### Finding the biaxial strain in the (100) plane that gives Ag2S (Cmcm) the wanted strain normal to the plane

The question was at which biaxial strain in the (100) plane the strain normal to the plane of Ag2S (Cmcm) reached −0.996 %, within 0.200 %. I answered it with calculations using PBEsol in VASP. I was limited to runs at -2.4, -1.2, +1.2 and +2.4 %, so no intermediate settings were tried.

Starting at +2.4 %, I got −1.700 %. With the result too low, I used the fact that a crystal that is stretched in a plane usually gets thinner across it to pick the side of the next step. +1.2 % gave −0.871 %.

That matched the target of −0.996 % within the tolerance, so I stopped. For exactly −0.996 %, interpolating between the runs gave a setting of about +1.38 %.